### Strain along [100] under uniaxial stress as a route to a target volume per atom in Ba2SnPbO6 (P4/mmm)

The aim is to find the strain along [100] under uniaxial stress at which Ba2SnPbO6 (P4/mmm) has a volume per atom of 14.906 Å³, within 0.010 Å³. Each run is a PBEsol calculation in VASP. The available settings are -1.5, -0.75, 0, +0.75 and +1.5 %, and no others can be run.

At 0 %, the first value is 14.960 Å³.

So far the result is too high. It is known that stretching a crystal usually gives it more volume. This points to −0.75 % as the next setting, which gives 14.903 Å³. This is within the tolerance, and the search ends after two runs.